**Finding a target density among crystals of space group Cmcm**

This page records a search among 9 crystals of space group Cmcm for a density of 5.80 g/cm³, within 0.30 g/cm³. Each candidate is calculated in turn with r2SCAN in VASP 6.6.1.

For each candidate, the mean atomic mass is known beforehand. These values are listed here.

\begin{tabular}{lr}
\hline
candidate & mean atomic mass (u) \\
\hline
HfSi & 103.3 \\
WB & 97.3 \\
Si & 28.1 \\
SrPd & 97.0 \\
MoB & 53.4 \\
Ag2Se & 98.2 \\
RbCuS2 & 53.3 \\
CoHSe2 & 54.5 \\
CrB & 31.4 \\
\hline
\end{tabular}

Among crystals of space group Cmcm, a higher mean atomic mass has mostly been found together with a higher density in earlier results. The choice of the next candidate was guided by this.

WB is calculated first, and its density comes out as 15.58 g/cm³. With the result above the target, Si is calculated next, as its mean atomic mass of 28.1 u is lower. This yields 2.15 g/cm³. The linear estimate from the last two results is a mean atomic mass of about 46.9 u. The remaining candidate nearest to that is RbCuS2, at 53.3 u, and it gave 2.77 g/cm³. The result is below the target. SrPd, whose mean atomic mass is higher (97.0 u), is calculated next, and 5.91 g/cm³ is obtained. With this, the sought crystal is found, and no further candidates were calculated.